**Which share of Hf replaced by Ti gives Hf3SnO8 (P3m1) the lattice parameter a we want?**

The task is to find the share of Hf replaced by Ti at which Hf3SnO8 (P3m1) has a lattice parameter a of 6.224 Å, within 0.010 Å, using PBE calculations in CP2K 2026.2. Not every setting is open to calculation. Runs can be carried out at 0, 33.3, 66.7 and 100 % only.

The first run, at 66.7 %, gives 6.138 Å. The value is below the target. With a single point the direction is unclear, so the next run is at 100 %, giving 6.040 Å. A straight line through the last two runs reaches the target at about 37 %. The nearest available setting is 33.3 %, which gives 6.227 Å. That is within the tolerance, so the search ends after three runs.